A worked search through crystals that contain selenium for a given volume per atom

The task is to find which of 10 crystals that contain selenium has a volume per atom of 26.79 Å³, within 0.30 Å³. For this, the volume per atom of one candidate after another is calculated with Stillinger-Weber, using LAMMPS.

The table below gives the known mean atomic mass of all candidates.

| candidate | structure | mean atomic mass (u) |
|---|---|---|
| Zn3CdTe2Se2 | Cmm2 | 90.21 |
| ZnCd3Se3S | Cm | 83.95 |
| Zn4Cd4TeSe3S4 | Pm | 75.24 |
| Zn2CdSe2S | P3m1 | 72.20 |
| Zn4TeSe2S | I-42m | 72.39 |
| Hg3Te2Se | C222_1 | 155.99 |
| Cd2Hg2Te3Se | R3m | 135.97 |
| ZnCd4Te3Se2 | Imm2 | 105.58 |
| Cd5HgTe4Se2 | P3m1 | 119.25 |
| Zn2Cd2SeS3 | Pmm2 | 66.34 |

The choice of candidates can be guided by earlier results for crystals that contain selenium. In those, the volume per atom was mostly larger when the mean atomic mass was higher. The search is started with Zn2Cd2SeS3. Its volume per atom comes out as 22.93 Å³. The value is too low. The next candidate is therefore Zn3CdTe2Se2, whose mean atomic mass of 90.21 u is higher, and 26.81 Å³ is found for it. This result lies within the tolerance, and the search among the crystals is stopped here after two runs.